# Search over biaxial strain in its plane for a target band gap of HgPbSe2 (single layer)

The question addressed was at what biaxial strain in its plane the band gap of HgPbSe2 (single layer) would be 0.458 eV, with a tolerance of 0.007 eV. It was answered by a series of PBEsol calculations in VASP 6.6.1. Only the settings -1.5, -0.75, 0, +0.75 and +1.5 % were accessible to the calculations.

The initial setting was 0 %, for which 0.388 eV was obtained. Being too low, the result called for a second run, since one run alone did not indicate the direction. At -0.75 %, the value was 0.437 eV. The last step had gone in the right direction but not far enough, so the next run was made further on, at -1.5 %. It gave 0.473 eV. The search therefore found no suitable setting. Of the two neighbouring settings -1.5 % and -0.75 %, whose results lay on either side of the target of 0.458 eV, -1.5 % was closer, with 0.473 eV. Linear interpolation gave an estimate of about -1.19 %.